This page records a search for the pressure that brings the band gap of ZnHgS2 (P6_3mc) to 1.240 eV (tolerance 0.007 eV), using GLLB-SC in GPAW 26.7.0. I used structures that had already been relaxed with r2SCAN. I have 0, 1.5, 3 and 4.5 GPa to choose from when setting up runs, and nothing in between.

The first run, at 1.5 GPa, gives 1.294 eV.
That is too high, and one run does not show which way to go, so I tried 4.5 GPa. It gives 1.387 eV.
The linear estimate from the last two points is about -0.2 GPa. I ran the closest available setting, 0 GPa, and got 1.237 eV.
The target of 1.240 eV is met within the tolerance, and the search stops.